For Ge (diamond), we search for the thickness of a hydrogen-capped film with (001) faces that yields a band gap of 1.103 eV within 0.040 eV, running PBE calculations in Quantum ESPRESSO. All calculations start from structures that PBEsol had already relaxed. Runs are available at 5.7, 7.1, 8.5 and 10 Å and at no other settings.

We begin at 8.5 Å and obtain 1.220 eV. We need a second point to find the direction, as the result is too high. At 5.7 Å, the calculation yields 1.833 eV.

Going the wrong way with the last step, we try 10 Å on the other side instead and find 1.093 eV. This is within the tolerance of the target value, so the search ends.